## Searching crystals that contain tantalum for a given mean nearest-neighbour distance

Task: search 12 crystals that contain tantalum for a mean nearest-neighbour distance of 2.65 Å within 0.03 Å, running PBEsol in VASP for one candidate at a time.

Known beforehand is the mean atomic mass of every candidate:

```
candidate      structure  mean atomic mass (u)
Li2TaNb3In2N8       C222                  51.0
Ta8Cr             I4/mmm                 166.6
CsLiTa2O6           Pmm2                  59.8
Ti2TaVSi4           Pmm2                  55.0
Zr2TaB6             R-3m                  47.6
Ta4GeC3            P-43m                 104.1
Ta2AsPO10             C2                  44.8
TiTa2B6             R-3m                  52.7
TiTa3C4             Cmmm                  79.8
TaC2              P6/mmm                  68.3
ZrHfTaSi              Pm                 119.7
TaCrN2              Pmm2                  65.2
```

Earlier results for crystals that contain tantalum show that a higher mean atomic mass mostly goes with a larger mean nearest-neighbour distance. This guides the choice. First, Ta2AsPO10. Its mean nearest-neighbour distance comes out as 1.71 Å. This is too low, so a crystal with a higher mean atomic mass comes next: Ta8Cr, with a mean atomic mass of 166.6 u. It gives 2.76 Å. Since the value is too high, ZrHfTaSi follows, its mean atomic mass being lower at 119.7 u. It yields 2.67 Å. This is the crystal sought, found after three runs.